The aim of this experiment is to find the pressure at which Si2SnCO8 (C2) has a lattice parameter a of 6.28 Å, with a tolerance of 0.02 Å. The runs use PBE in VASP. Calculations are available only at the following settings: 0, 2, 4 and 6 GPa.

The first run, at 0 GPa, gives 6.57 Å. The value so far is too high. Since pressure usually shortens the lattice parameters, the next run moves to 4 GPa, which gives 6.29 Å. This value satisfies the tolerance, so the protocol stops at this point.